## Finding a target volume per atom among crystals that contain rhodium

This search goes through 9 crystals that contain rhodium to find one with a volume per atom of 22.2 Å³ within 0.1 Å³. Candidates are calculated one by one using PBEsol in VASP 6.6.1.

Each candidate comes with a known mean atomic mass, listed below.

```
candidate,mean atomic mass (u)
Rh9Mo (P-6m2),102.2
Co2RhRu (P2/m),80.5
La3Rh3Sn2Sb (Amm2),120.5
Fe2PtRhB4 (Pm),56.6
LiZn2Rh (Heusler),60.2
AlNiCuRh (Pmm2),63.0
MnFeRh2 (P4/mmm),79.2
Al6RhIr5 (P4/mmm),102.2
CoRh (NiAs type),80.9
```

Among crystals that contain rhodium, a higher mean atomic mass mostly goes with a larger volume per atom, according to earlier results. That helps us decide which candidate to try. For Al6RhIr5, the first crystal we try, the result is 13.3 Å³. Too low. We pick La3Rh3Sn2Sb, whose mean atomic mass is higher at 120.5 u, and obtain 22.2 Å³. This is the crystal we were looking for, so the search stops here.